# Selecting from crystals of space group I4/mmm by density

The task was to identify, among 12 crystals of space group I4/mmm, a crystal with a density of 6.370 g/cm³ ± 0.300 g/cm³. I calculated candidates one by one using SevenNet-0 in SevenNet.

For every candidate, the mean atomic mass was known beforehand. It is listed below.

```
candidate  mean atomic mass (u)
MnAl4Ni                      37
Pd8Mo                       105
ZnCd2Se3                     88
In2Au                       142
In2Cu                        98
Nb2W3                       147
LaRu2Si2                     79
SnPb4S5                     111
Ta2O5                        63
Nb2Se5                       83
In2Ag                       113
SrCaCr2O4                    37
```

I guide the choice by a trend seen in earlier results for crystals of space group I4/mmm: those with a higher mean atomic mass mostly have a higher density.

Starting candidate: SrCaCr2O4, result 4.476 g/cm³. To bring the value up, I picked Ta2O5, with a higher mean atomic mass (63 u), and got 5.436 g/cm³. Linear estimate: mean atomic mass of about 88 u. Nearest remaining candidate: ZnCd2Se3, 88 u. Result: 6.516 g/cm³. This crystal is the one I was looking for.